At which strain along [100] under uniaxial stress does the volume per atom of Ga2CdS4 (I-4) come to 22.124 Å³? The tolerance is 0.020 Å³. To answer this, I ran PBEsol calculations in GPAW. Results can be computed for -3, -1.5, 0, +1.5 and +3 %, but not for any other setting.

The search begins at 0 %. Here the result is 22.353 Å³. So far the result is too high. Since stretching a crystal usually gives it more volume, the next setting should be −3 %. The run with −3 % gives 22.136 Å³. This is within the tolerance. The search is complete.